### Biaxial strain in the (110) plane required for a target volume per atom in In3SbP2 (I-4m2)

To find at which biaxial strain in the (110) plane the volume per atom of In3SbP2 (I-4m2) comes to 29.506 Å³, within 0.020 Å³, we ran calculations with PBE in the unnamed plane-wave code. Only the settings -1.5, -1, -0.5 and 0 % can be used for the calculations.

The search begins at -1 %. The result is 29.358 Å³. The value so far is too low. Since stretching a crystal usually gives it more volume, the next run moves to -0.5 %, which gives 29.504 Å³. That is within the accepted range of the target, so the search finishes here.